Aim: among 8 films with (110) faces, find one with an electron affinity of 5.54 eV, within 0.04 eV. Candidates are calculated one by one with LDA in PySCF. The structures used here were relaxed in advance at the PBE level.

The table lists the band gap for each candidate, taken from earlier calculations.

\begin{tabular}{lrrr}
\hline
candidate & crystal structure & film & band gap (eV) \\
\hline
AlSb(110) & zinc blende & 4.4 Å & 1.47 \\
Ga5Sb2As3(110) & – & 10 Å, Sb at the surface & 0.27 \\
InAs(110) & zinc blende & 10.9 Å & 0.48 \\
Ga5As3P2(110) & – & 10 Å, P at the surface & 0.81 \\
CdTe(110) & zinc blende & 11.7 Å & 1.21 \\
AlInSbAs(110) & P222\_1 & 13.1 Å & 0.79 \\
SnSeS(110) & Imma & 5.4 Å & 0.67 \\
BP(110) & zinc blende & 11.3 Å & 0.20 \\
\hline
\end{tabular}

Among films with (110) faces, a larger band gap has mostly gone with a smaller electron affinity in earlier results. The search uses this as a guide, within films with (110) faces.

First candidate: SnSeS(110). It gives 5.10 eV. That is too low, so next comes a crystal with a smaller band gap: Ga5Sb2As3(110), at 0.27 eV. It gives 4.35 eV. For Ga5Sb2As3(110), the result moved away from the target rather than towards it. Band gap is therefore not the whole story. The search continues. Since the value is too low, BP(110) is chosen for its smaller band gap of 0.20 eV. Its result is 5.54 eV. Having found the crystal that meets the target, the search stops after three runs.